### Biaxial strain in the (010) plane and the mean nearest-neighbour distance of Hf2Ti3C2N3 (Cm): locating a target value

The task is to find the biaxial strain in the (010) plane at which Hf2Ti3C2N3 (Cm) has a mean nearest-neighbour distance of 2.12 Å. A deviation of 0.01 Å is allowed. Each run is a calculation with PBEsol, done in Quantum ESPRESSO 7.5. The runs can be done at -4.5, -3, -1.5 and 0 %. No other settings are possible.

At 0 %, the first calculation gives 2.16 Å. The value so far is too high. We know that stretching a crystal usually moves its atoms apart. So the next setting is −3 %, on the side this points to. It gives 2.12 Å. This value is close enough to the target of 2.12 Å. The search stops here.